**Screening crystals that contain copper for a wanted density**

The task is to find, among 12 crystals that contain copper, a crystal with a density of 3.896 g/cm³, to within 0.400 g/cm³, calculating one candidate at a time with PET-MAD-S 1.6 in UPET.

Here is the mean atomic mass for each candidate, known before we start:

| candidate | structure | mean atomic mass (u) |
|---|---|---|
| YCu | CsCl type | 76.23 |
| AlCuAu2 | I-4m2 | 121.12 |
| SrCaCu2Sb2 | P-3m1 | 83.05 |
| CuBiO2 | Immm | 76.13 |
| InCuAu | Imma | 125.11 |
| Cu2S | F-43m | 53.05 |
| CaMgCuS3 | P-6 | 37.35 |
| Na2CuCl3 | P-3m1 | 35.98 |
| CuAg5Sn6 | R-3 | 109.60 |
| Cu3Ag3Sn2 | Pmm2 | 93.96 |
| ScZn2CuS4 | I-42m | 45.94 |
| YScCu2 | P4/mmm | 65.24 |

So, going by earlier results for crystals that contain copper, a higher mean atomic mass mostly means a higher density, and that is how the candidate is chosen.

We start with AlCuAu2, and its density comes out as 13.201 g/cm³.

The value lies above the target. A crystal with a lower mean atomic mass should help, so Na2CuCl3 (35.98 u) is next, giving 3.010 g/cm³.

Following a straight line through the last two results lands at a mean atomic mass near 43.38 u. ScZn2CuS4, at 45.94 u, is the nearest remaining match, and it gives 3.770 g/cm³.

So the search stops here, since this crystal is the one we were after, found after three runs.